Screening crystals of four elements for a target band gap

Among 12 crystals of four elements, the aim is to find one with a band gap of 0.821 eV, within 0.080 eV. The band gap is calculated with RPBE in GPAW 26.7.0, one candidate at a time. The starting point is the volume per atom of each candidate, taken from earlier calculations. The table lists them.

| candidate | structure | volume per atom (Å³) |
|---|---|---|
| CdHgTeSe | R3m | 34.774 |
| Mg2TiSiO6 | R3 | 10.049 |
| Al4SbAs2P | Pm | 24.892 |
| K2TaNbO6 | P4/mmm | 13.344 |
| Al5GaAs3P3 | Pmm2 | 22.752 |
| BaSrTi2O6 | Fm-3m | 13.029 |
| Al3GaAs2P2 | Fmm2 | 22.799 |
| TiCoNiMo | F-43m | 13.341 |
| CuAgAu2Sn2 | Cmcm | 20.622 |
| ZnCd2SeS2 | P3m1 | 26.080 |
| ZnHgTeSe | R3m | 31.231 |
| Si2GeSnO8 | Cmm2 | 9.774 |

In crystals of four elements, the band gap and the volume per atom have mostly varied in opposite directions in earlier results. The search relies on this tendency when choosing candidates.

The calculation begins with ZnHgTeSe and yields 0.000 eV.

The value falls short of the target, so the search moves to a smaller volume per atom. The next candidate, Al4SbAs2P, has 24.892 Å³. It yields 0.870 eV.

This crystal meets the target of 0.821 eV within the tolerance. Two runs were needed in total.